The search covers 8 crystals of space group Imm2. Target: a density of states near the Fermi level of 0.10 states/eV per atom, tolerance 0.02 states/eV per atom. Each candidate is calculated separately with TPSS in VASP 6.6.1. Candidate volumes per atom from earlier calculations are tabulated below.

```
candidate  volume per atom (Å³)
GePb5C4                   21.77
TiNbVN3                    9.89
Si2Ge2SnC                 19.54
TiNbCrN3                   9.88
TiNbWN3                   10.27
Si5GeC4                   11.90
TiNbMoN3                  10.29
Si2Ge2PbC                 21.81
```

For crystals of space group Imm2, earlier results show that those with a larger volume per atom mostly have a lower density of states near the Fermi level. The next candidate is chosen on this basis. TiNbWN3 is calculated first. Its density of states near the Fermi level is 0.49 states/eV per atom. To bring the value down, a crystal with a larger volume per atom is taken: GePb5C4, at 21.77 Å³. Its result is 0.11 states/eV per atom. This crystal meets the target of 0.10 states/eV per atom within tolerance. The search ends after two runs.